Among 10 crystals of four elements, one is to be found whose longitudinal speed of sound equals 7.3 km/s within a tolerance of 0.2 km/s. The candidates are calculated one after another, with optPBE-vdW in VASP. Earlier calculations give the volume per atom of the candidates, which is tabulated below.

```
candidate           volume per atom (Å³)
TaNbBi2O8 (P2)                    13.734
Zn3Be2Se4S (I-4m2)                20.585
Sc2InCu3O6 (C2/m)                 13.582
Zn2AlAgTe4 (I-42m)                30.876
NaZn2AlTe4 (I-42m)                32.428
ScIn2Cu3O6 (C2/m)                 13.996
SiBPN4 (R3)                       11.961
ZnAlPSe (R3m)                     22.264
Sn4TeSeS6 (R3m)                   26.223
Zn2AlAuTe4 (I-42m)                30.600
```

The selection is guided by earlier results for crystals of four elements, in which a larger volume per atom mostly accompanies a lower longitudinal speed of sound.

Sn4TeSeS6 is calculated first. The result is 3.8 km/s.

Since the result falls short of the target, the next candidate should have a smaller volume per atom. ScIn2Cu3O6 is chosen (13.996 Å³), and 5.6 km/s is obtained.

The value lies below the target. A candidate with a smaller volume per atom is therefore needed, and SiBPN4, with 11.961 Å³, is calculated, giving 11.3 km/s.

The linear estimate from the last two results is a volume per atom of about 13.389 Å³. Since Sc2InCu3O6, at 13.582 Å³, is the closest candidate remaining, it is calculated next, giving 6.0 km/s.

On the basis of the results obtained and the rule used to guide the search, the required crystal is expected to have a volume per atom between 11.961 Å³ and 13.582 Å³. None of the candidates not yet calculated falls within this interval. The closest value found is that of Sc2InCu3O6, 6.0 km/s, and the search is therefore ended after four runs.